The volume per atom of MgSnS2 (P4/nmm) as a function of pressure

For MgSnS2 (P4/nmm), we want the pressure at which its volume per atom equals 24.4 Å³ within 0.2 Å³. Runs with rVV10 in Quantum ESPRESSO settle this. Only the settings 0, 2, 4 and 6 GPa were available for the calculations.

At 4 GPa, the first calculation gives 22.6 Å³. The value so far is too low. Since pressure lowers the volume per atom, the next setting should lie on the side that corrects this, so we try 0 GPa, which gives 26.5 Å³.

Drawing a straight line through the last two results, we expect the target at about 2.2 GPa. The nearest setting we can use is 2 GPa. It gives 24.3 Å³. That is close enough to the target of 24.4 Å³, and the search stops after three runs.